## The strain normal to the plane of CoSi2 (fluorite) as a function of biaxial strain in the (001) plane

We determine the biaxial strain in the (001) plane at which the strain normal to the plane of CoSi2 (fluorite) reaches 2.55 %, within 0.20 %, using PBEsol calculations in GPAW. Calculations are available only at -2, -1, +1 and +2 %.

The first run, at -1 %, gives 1.26 %.

The value so far is too low. Since a crystal that is stretched in a plane usually gets thinner across it, the next run used -2 %, which gave 2.63 %. This result lies within the tolerance, which ends the search after two runs.